**Looking through crystals that contain aluminium for a wanted band gap**

Aim: among 11 crystals that contain aluminium, find one with a band gap of 6.3 eV (tolerance 0.1 eV). Each candidate is calculated in turn with optB88-vdW, using CP2K. All crystal structures had first been relaxed with PBEsol. Known mean atomic mass for all candidates:

| candidate | mean atomic mass (u) |
|---|---|
| Al5InN6 (P31m) | 28 |
| YSc2Al3N6 (P2/m) | 29 |
| YZr3HfAlN2 (P3m1) | 75 |
| BaAlSiH (P3m1) | 48 |
| Ga3AlAs4 (P3m1) | 67 |
| Sc3AlInN5 (R3m) | 35 |
| Al2O3 (R-3c) | 20 |
| AlGaAsN (P3m1) | 46 |
| TiTaAl6 (C2/m) | 49 |
| Al9In3S14 (Pm) | 40 |
| AlW3 (R-3m) | 145 |

For crystals that contain aluminium, a higher mean atomic mass has mostly gone with a smaller band gap in earlier results. This guides the choice here.

Began with AlGaAsN and got 0.0 eV. Too low, so next a crystal with a lower mean atomic mass: Al2O3 (mean atomic mass 20 u), which gives 6.3 eV. This is the crystal sought (target 6.3 eV). Search stopped after two runs.